### The density of ZnSnO3 (R32) as a function of pressure

We search for the pressure that brings the density of ZnSnO3 (R32) to 6.93 g/cm³ within 0.01 g/cm³, using PBEsol in VASP 6.6.1. Runs are available at 0, 2.5, 5 and 7.5 GPa and at no other setting.

A first calculation at 2.5 GPa gives 6.84 g/cm³. The value so far is too low. Since pressure raises the density, the search moves to 5 GPa, which gives 6.93 g/cm³. The result lies within the tolerance, which ends the search after two runs.